## LaH2 (fluorite): volume per atom against strain along [001] under uniaxial stress

At which strain along [001] under uniaxial stress does the volume per atom of LaH2 (fluorite) reach 14.628 Å³, within 0.004 Å³? Calculations with PBEsol in the unnamed code answer this. We can run at -0.75, 0, +0.75 and +1.5 %. No other settings are possible.

The search begins with a run at 0 %, which gives 14.597 Å³. So far the result is too low. Since stretching a crystal usually gives it more volume, the next run uses +1.5 %. The result is 14.654 Å³.

A linear estimate from the last two runs points to about +0.82 %. We run at +0.75 %, the closest setting available. The result is 14.626 Å³. This falls within the tolerance of the target value, 14.628 Å³. The search ends after three runs.